### Adjusting the biaxial strain in the (0001) plane to set the strain normal to the plane of KAlMo2O8 (P-3m1)

The question here is at which biaxial strain in the (0001) plane the strain normal to the plane of KAlMo2O8 (P-3m1) reaches 1.0 %, within 0.2 %. We answer it with PBE calculations in VASP. Only the settings -2.4, -1.2, +1.2 and +2.4 % can be computed, and the search is restricted to these values.

The first run, at +2.4 %, gives -1.9 %. The result so far is too low, and a crystal that is stretched in a plane usually gets thinner across it. On that basis the search continues with -1.2 %, which returns 1.1 %. This is within the tolerance, so the search ends here.